To find the share of Pt replaced by Zr at which Pt4SeS7 (single layer) has a mean nearest-neighbour distance of 2.5712 Å (within 0.0090 Å), calculations were run with PET-OMat-S+D3(BJ) using UPET 0.3.1. Within this data set, results can only be looked up at 0, 25, 50, 75 and 100 %.

The first run, at 75 %, gives 2.4810 Å.

Since the value is too low and the direction is not yet known, a second run is made at 25 %. The result is 2.4095 Å.

Going in that direction made the result worse, so the run at 100 %, on the other side, comes next and gives 2.5691 Å.

This meets the target of 2.5712 Å within the tolerance. The search took three runs in total.

The following table gives each of these runs in turn, in the same order as they were carried out.

| share replaced (%) | mean nearest-neighbour distance (Å) |
|---|---|
| 75 | 2.4810 |
| 25 | 2.4095 |
| 100 | 2.5691 |